Finding the biaxial strain in its plane that gives Sb2Te2S (single layer) the ionisation energy we want

Suppose we want the ionisation energy of Sb2Te2S (single layer) to be 5.51 eV, give or take 0.01 eV. What biaxial strain in its plane is needed? Calculations with r2SCAN, using VASP 6.6.1, will tell us. We are limited to a fixed set of settings here, namely -2.4, -1.2, 0, +1.2 and +2.4 %, so no other values can be chosen.

At 0 %, the first run comes out at 5.44 eV. Too low, then. One run alone does not show the direction, so we also run at +2.4 %, which gives 5.53 eV.

The target lies between the results at 0 % and +2.4 %, so we try +1.2 %, which lies between them. It gives 5.51 eV. This is within the tolerance, so the search ends here.